The task is to find, among 10 crystals that contain iodine, one with a band gap of 3.150 eV ± 0.100 eV. Candidates are calculated one by one with PBE in FLEUR. The crystal structures used here were relaxed beforehand with PBE+D3(BJ). For all candidates the mean atomic mass is known in advance.

| candidate | structure | mean atomic mass (u) |
|---|---|---|
| LaIO | P4/nmm | 93.9 |
| AgAuICl | Pmm2 | 116.8 |
| TaBiI | P3m1 | 172.3 |
| SbI3 | R-3 | 125.6 |
| NbBiI | P3m1 | 142.9 |
| CuAuICl | Pmm2 | 105.7 |
| Na3HI2 | P4/mmm | 54.0 |
| CdI2 | P-3m1 | 122.1 |
| YIO | P4/nmm | 77.3 |
| TaAsI | P3m1 | 127.6 |

In crystals that contain iodine, mean atomic mass and band gap mostly move in opposite directions, according to earlier results. So a higher mean atomic mass points to a smaller band gap. This guides the choice.

The first candidate is AgAuICl. Its band gap comes out at 0.171 eV. The result is below the target, so a crystal with a lower mean atomic mass comes next. This is Na3HI2, with 54.0 u. Its result is 3.729 eV. A straight line through the last two results puts the target at a mean atomic mass of about 64.2 u. Of the candidates left, YIO is closest, at 77.3 u. It gives 3.420 eV. The linear estimate from the last two results is a mean atomic mass of about 97.7 u. Among the remaining candidates, LaIO is nearest, with 93.9 u. The result is 3.175 eV. Its value meets the target of 3.150 eV. This is the crystal that was looked for.